This search covers 11 crystals that contain indium and targets a maximum zone-centre phonon frequency without LO shift of 647.53 cm⁻¹ within 20.00 cm⁻¹. The maximum zone-centre phonon frequency without LO shift is calculated for each candidate in turn, with PET-OMat-S+D3(BJ) in UPET 0.3.1. We list the known mean atomic mass for each candidate here.

```
candidate    structure  mean atomic mass (u)
ScIn5N6           P31m                 58.59
Ga3InP4          P-43m                 55.99
In8Se5S3            Cm                 88.10
Ga2InN3           C222                 49.38
Ga4In4Se5S3       P3m1                 76.83
InTe               R3m                121.21
InB7N8            Cmm2                 18.91
AlInSe3            R3c                 75.74
GaIn3Se4          P3m1                 91.26
Ga3InSbAs3          Cm                 83.81
In2TeSe          P-6m2                109.05
```

Since earlier results for crystals that contain indium mostly pair a higher mean atomic mass with a lower maximum zone-centre phonon frequency without LO shift, we choose candidates accordingly.

The first result, for ScIn5N6, is 583.23 cm⁻¹. The result is below the target. Next is Ga2InN3, with a lower mean atomic mass of 49.38 u, giving 641.40 cm⁻¹. With this result the crystal meets the target of 647.53 cm⁻¹, and we stop after two runs.